We set out to find which of 13 crystals of space group Cmcm has an electronic permittivity of 2.82, within 0.10, calculating the electronic permittivity with PBEsol in VASP for one candidate at a time. The band gap of each candidate is known from earlier calculations and is listed in the table below.

| candidate | band gap (eV) |
|---|---|
| CsNaCl2 | 4.7 |
| PbSbClO2 | 1.8 |
| BaSr2O3 | 2.7 |
| CsAu2Br3 | 1.3 |
| NaTaO3 | 2.4 |
| LiMgF3 | 7.2 |
| RbAg2I3 | 2.1 |
| Na2TeO4 | 2.2 |
| TlCl | 2.1 |
| MgSeO4 | 3.0 |
| LiH2ClO | 5.5 |
| Li4SnO4 | 2.7 |
| CsLiO | 1.6 |

Since earlier work on crystals of space group Cmcm found that a larger band gap usually accompanies a lower electronic permittivity, the candidates were chosen with this in mind.

A first calculation, for PbSbClO2, yielded an electronic permittivity of 5.96.

Since the value lay above the target, the next candidate was LiMgF3, which has a larger band gap of 7.2 eV, and its calculation returned 2.06.

A straight line through the last two results puts the target at a band gap of about 6.1 eV. Of the remaining candidates, LiH2ClO comes nearest with 5.5 eV, and it gave 2.76.

That matches the target of 2.82, and the search was complete.